RbBrO3 (R3m): search over biaxial strain in the (0001) plane for a target strain normal to the plane

Aim of this series: the biaxial strain in the (0001) plane giving RbBrO3 (R3m) a strain normal to the plane of -0.645 % within 0.090 %, found from runs with PET-OMAD-S in UPET 0.3.1. Settings available for the runs: -1, -0.5, +0.5 and +1 %. Nothing in between could be run.

A first calculation at -0.5 % gave 0.581 %. The value so far was too high. Since a crystal that is stretched in a plane usually gets thinner across it, the next run used +1 %, on the side this pointed to, and gave -0.875 %. Target bracketed by -0.5 % and +1 %. Next run at +0.5 %, in between: -0.444 %. Neither +0.5 % nor +1 % gave a result within the tolerance, although the target of -0.645 % fell between them and no setting lay between the two. The nearest result was -0.444 %, from +0.5 %. Interpolating linearly between them gave an estimate of about +0.73 %.

The full list of runs, in order of execution, is given below.

\begin{tabular}{lr}
\hline
strain (\%) & normal strain (\%) \\
\hline
-0.5 & 0.581 \\
1 & -0.875 \\
0.5 & -0.444 \\
\hline
\end{tabular}